Setting the minimum direct gap of ZrTi2Pb3O9 (Pm) through the choice of shear strain between [100] and [010]

At which shear strain between [100] and [010] does the minimum direct gap of ZrTi2Pb3O9 (Pm) reach 2.33 eV, within 0.01 eV? PBEsol calculations in VASP 6.6.1 answer this. Only 0, +1.5, +3 and +4.5 % are available as settings for the runs.

A first calculation at 0 % yields 2.22 eV.

With the starting setting at one end of the range giving too low a value, all remaining candidates lie on one side. Running +1.5 % gives 2.28 eV.

A linear estimate based on the last two runs gives about +2.8 %. The closest setting available is +3 %, with 2.33 eV.

The result is close enough to 2.33 eV, and the search ends here.